**Searching crystals that contain tungsten for a target formation energy**

The target is a formation energy of -0.9618 eV/atom, with a tolerance of 0.0400 eV/atom. There are 12 crystals that contain tungsten to choose from. Each formation energy comes from a rev-vdW-DF2 calculation in VASP.

The following values of the mean nearest-neighbour distance were calculated earlier. There is one per candidate.

<table>
<tr><th>candidate</th><th>mean nearest-neighbour distance (Å)</th></tr>
<tr><td>W4Se7S (P3m1)</td><td>2.5252</td></tr>
<tr><td>WMoSnSe6 (P3m1)</td><td>2.6121</td></tr>
<tr><td>TiWMo2Te8 (Cm)</td><td>2.7385</td></tr>
<tr><td>WAsBr (P-6m2)</td><td>2.6395</td></tr>
<tr><td>W3MoTe8 (P-6m2)</td><td>2.7353</td></tr>
<tr><td>W3MoS8 (Pmm2)</td><td>2.4136</td></tr>
<tr><td>VWMo2Se8 (Pmm2)</td><td>2.5201</td></tr>
<tr><td>ReWSe4 (P-6m2)</td><td>2.5397</td></tr>
<tr><td>TaWSe2S2 (P-6m2)</td><td>2.5107</td></tr>
<tr><td>CdWMoO6 (P-42_1m)</td><td>1.9516</td></tr>
<tr><td>NbW2MoS8 (Pmm2)</td><td>2.4196</td></tr>
<tr><td>WTe2 (P6_3/mmc)</td><td>2.7367</td></tr>
</table>

The choice of candidate relies on earlier results for crystals that contain tungsten. In those results, the formation energy is mostly higher where the mean nearest-neighbour distance is larger.

The first candidate is TiWMo2Te8. Its formation energy comes out as -0.2673 eV/atom. The value exceeds the target. The search moves to a smaller mean nearest-neighbour distance. TaWSe2S2 has 2.5107 Å and gives -0.8795 eV/atom. The value is too high. The next crystal, W3MoS8, has a smaller mean nearest-neighbour distance of 2.4136 Å. The result is -0.9877 eV/atom. The result is within the tolerance of the target. This crystal is the answer, found after three runs.